### The band gap across crystals that contain magnesium: a search for a set value

The aim is to identify, among 13 crystals that contain magnesium, a crystal whose band gap is 5.173 eV within 0.200 eV. Candidates are calculated sequentially with G0W0@PBE, using VASP 6.6.1. The calculations used structures previously relaxed with PBEsol.

The mean atomic mass of each candidate is already known and is listed below.

```
candidate   structure  mean atomic mass (u)
Mg3As2          P-3m1                    45
K2MgF4         I4/mmm                    25
MgZnO2           Pmm2                    30
Na4Mg2SeS3       Fmm2                    32
SrMgS2           R-3m                    44
Mg2OsH6         Fm-3m                    27
Mg3FeS8           R-3                    32
Mg2VBO6            R3                    21
Mg2Hg3Se5        Imm2                   105
BaMgS2           R-3m                    56
MgZnO2             Cm                    30
Mg3ZnO4         Pm-3m                    25
MgCdS2           P3m1                    50
```

Among crystals that contain magnesium, a higher mean atomic mass has in earlier results mostly gone with a smaller band gap, and the choice is made accordingly.

The first candidate is Mg3As2, with a calculated band gap of 1.300 eV. With the value too low, the next choice is Mg2VBO6, whose mean atomic mass of 21 u is lower. The calculation gives 5.201 eV. With this result the target of 5.173 eV is met within the tolerance, and the search among the crystals ends here.